At which biaxial strain in the (10-10) plane does the volume per atom of Ta2Co9W (R3m) come to 12.07 Å³, to within 0.01 Å³? Calculations with MACE-MPA-0 in MACE 0.3.16 are used to find out. Calculations are available only at the following settings: 0, +0.5, +1 and +1.5 %.

A first calculation at 0 % yields 11.99 Å³.

The current result is too low. Since stretching a crystal usually gives it more volume, the next run uses +1 %, on the side this indicates. It gives 12.14 Å³.

A straight line through the last two runs reaches the target at about +0.53 %. The nearest available setting is +0.5 %, which gives 12.07 Å³.

This is within the tolerance, and the search ends.